## Finding the biaxial strain in the (0001) plane that gives LiGaGe (P6_3mc) the wanted volume per atom

Here we search for the biaxial strain in the (0001) plane at which the volume per atom of LiGaGe (P6_3mc) equals 17.5 Å³ to within 0.1 Å³, using PBEsol in GPAW 26.7.0. Calculations are only available at the following settings: -2, -1, 0, +1 and +2 %.

To begin with, we calculate at 0 % and get 17.2 Å³. So far the result is too low. We know that stretching a crystal usually gives it more volume, and that points the search toward +2 %. The run with +2 % gave 17.8 Å³. The linear estimate from the last two runs is about +1.0 %. The nearest setting we can use is +1 %, and it gives 17.5 Å³. That is inside the tolerance for a target of 17.5 Å³, so we stop after three runs.